Which of the crystals that contain tantalum has the wanted longitudinal speed of sound

The longitudinal speed of sound is to be 6.402 km/s, within 0.100 km/s, for one of 12 crystals that contain tantalum. Candidates are calculated singly with PET-OMat-S, using UPET.

For reference, earlier calculations provide the mean nearest-neighbour distance of every candidate:

```json
[
  {"candidate": "TaNbP2", "structure": "Cm", "mean nearest-neighbour distance (Å)": 2.544},
  {"candidate": "TaNb3Si8", "structure": "C222", "mean nearest-neighbour distance (Å)": 2.567},
  {"candidate": "TaIrO4", "structure": "P2_1/c", "mean nearest-neighbour distance (Å)": 2.000},
  {"candidate": "Ta3Nb3P2N4", "structure": "P1", "mean nearest-neighbour distance (Å)": 2.275},
  {"candidate": "TiTaAlRu", "structure": "P4mm", "mean nearest-neighbour distance (Å)": 2.700},
  {"candidate": "TaVFe2", "structure": "P4/mmm", "mean nearest-neighbour distance (Å)": 2.501},
  {"candidate": "Ta3Nb2Ru5", "structure": "P2/m", "mean nearest-neighbour distance (Å)": 2.669},
  {"candidate": "TaVGe2", "structure": "R-3m", "mean nearest-neighbour distance (Å)": 2.546},
  {"candidate": "TaNb2C3", "structure": "P-3m1", "mean nearest-neighbour distance (Å)": 2.234},
  {"candidate": "TaAl2Co", "structure": "Fmmm", "mean nearest-neighbour distance (Å)": 2.708},
  {"candidate": "Ta3Mo2", "structure": "I4/mmm", "mean nearest-neighbour distance (Å)": 2.777},
  {"candidate": "Ta2Cr3CN4", "structure": "Amm2", "mean nearest-neighbour distance (Å)": 2.096}
]
```

We are guided by earlier results for crystals that contain tantalum: where the mean nearest-neighbour distance is larger, the longitudinal speed of sound is mostly lower.

1. Candidate 1 is TaNb2C3, with a longitudinal speed of sound of 7.242 km/s.
2. The value is too high. Moving to a larger mean nearest-neighbour distance, TaVFe2 (2.501 Å) gives 5.308 km/s.
3. A linear estimate from the last two results gives a mean nearest-neighbour distance of roughly 2.350 Å. The closest remaining candidate is Ta3Nb3P2N4, at 2.275 Å, which gives 6.386 km/s.

This is the crystal we were looking for, so the search ends here.